Among 13 crystals that contain antimony, one is sought whose band gap lies within 0.040 eV of 0.994 eV. Each candidate is calculated in turn with PBEsol+D3(BJ) in GPAW.

Already available for all candidates is the mean atomic mass, tabulated below.

\begin{tabular}{lrr}
\hline
candidate & structure & mean atomic mass (u) \\
\hline
Ga4SbAsP2 & Amm2 & 67 \\
Ag2AuSb & P-3m1 & 134 \\
BaCa2Sb2 & P-3m1 & 92 \\
Cs2AgSbCl6 & Fm-3m & 71 \\
Ga3BiSbP & P3m1 & 95 \\
Ga2InSb3 & P3m1 & 103 \\
Ga3SbAsP & Pm & 73 \\
InSb & rock salt & 118 \\
NaSbF6 & R-3 & 32 \\
Al3Sb2As & I-4m2 & 67 \\
Ga3InSb4 & P3m1 & 101 \\
Al4SbAs2P & Pmm2 & 51 \\
AlIn2Sb2P & P3m1 & 89 \\
\hline
\end{tabular}

Within crystals that contain antimony, the mean atomic mass and the band gap have so far tended to move in opposite directions, those with a higher mean atomic mass mostly having a smaller band gap. This informs the selection.

1. NaSbF6 is calculated first, giving a band gap of 5.301 eV.
2. The result exceeds the target. The next candidate therefore has a higher mean atomic mass: InSb (118 u), which gives 0.000 eV.
3. Too low. Moving to a lower mean atomic mass, the search takes Ga3InSb4, whose mean atomic mass is 101 u, and obtains 0.000 eV.
4. Since the value lies below the target, AlIn2Sb2P is chosen for its lower mean atomic mass of 89 u. Its result is 0.000 eV.
5. This is too low, so a crystal with a lower mean atomic mass is taken next: Cs2AgSbCl6, with 71 u. It gives 1.019 eV.

The crystal sought has thus been found, and the search is complete.